Calculations with r2SCAN in the unnamed plane-wave code are used to find the strain along [110] under uniaxial stress at which BP (zinc blende) has a mean nearest-neighbour distance of 1.9550 Å, to within 0.0010 Å. The choice is limited to -2, -1, 0, +1 and +2 %, because runs were possible only at these settings.

Starting at 0 % gives a value of 1.9644 Å. Up to this point the value was too high. It is known that stretching a crystal usually moves its atoms apart, so the search moved to -2 % and obtained 1.9454 Å. The last two runs give a linear estimate of about -1.0 %. The nearest setting to this is -1 %, where the result is 1.9547 Å. The result lies close enough to 1.9550 Å to count as a match, and the search stopped here.

For reference, the runs above are listed in the table below in the order they were performed.

```
strain (%)  mean nearest-neighbour distance (Å)
0                                        1.9644
-2                                       1.9454
-1                                       1.9547
```